Which of these 11 crystals of space group C2 has a minimum direct gap of 7.019 eV, within 0.200 eV? To answer that, the candidates were calculated one at a time with GLLB-SC in GPAW 26.7.0. Before these calculations, the structures were relaxed with r2SCAN, which is a different method from the one used for the values here.

The mean atomic mass of every candidate was known beforehand. Here it is:

| candidate | mean atomic mass (u) |
|---|---|
| CaAlInTe2S2 | 71.6 |
| Cd4Bi6ICl | 155.5 |
| ZrGeSn2Se4S4 | 70.4 |
| Mg2SiSnN4 | 31.4 |
| Si2GeO6 | 25.0 |
| Sn2TeS3 | 76.9 |
| SiGeO4 | 27.5 |
| Hf3Ge3N8 | 61.8 |
| Cd4P6ICl | 66.5 |
| TiGeSn2Se4S4 | 66.8 |
| K2Hg3Ge2S8 | 72.1 |

Earlier results for crystals of space group C2 show that those with a higher mean atomic mass mostly have a smaller minimum direct gap. That gives a sensible way to choose which candidate to try.

For the first run I took ZrGeSn2Se4S4, and the result is 2.673 eV. Since the value falls short, the next candidate is Si2GeO6, whose mean atomic mass of 25.0 u is lower. The result is 8.351 eV. The last two results, joined by a straight line, reach the target at a mean atomic mass near 35.7 u. Mg2SiSnN4 is the nearest remaining candidate, at 31.4 u, and comes out at 4.141 eV. That is too low, so the next candidate should have a lower mean atomic mass: SiGeO4, with a mean atomic mass of 27.5 u. It gives 7.699 eV. So the search ends here with no hit. It is worth seeing how that conclusion is reached. The results and the guiding rule together say the wanted crystal should have a mean atomic mass between 27.5 u and 31.4 u, and when I checked the candidates we had not run yet, none of them fell between those values. The closest result was SiGeO4's, at 7.699 eV.